**Determination of the biaxial strain in the (001) plane that gives Ta2O5 (C2/c) a specified band gap**

For Ta2O5 (C2/c), the biaxial strain in the (001) plane is sought at which the band gap equals 5.574 eV within a tolerance of 0.005 eV. The band gap is calculated with HISS using the unnamed plane-wave code. The crystal structures had been relaxed with r2SCAN beforehand. Calculations are available only at -1.5, -1, -0.5 and 0 %.

A first calculation at 0 % yields 5.506 eV. A value that is too low at the very edge of the range leaves only one direction open. Accordingly, -1 % is tried next, with a result of 5.571 eV. The value is thus close enough to the target of 5.574 eV, and the search concludes.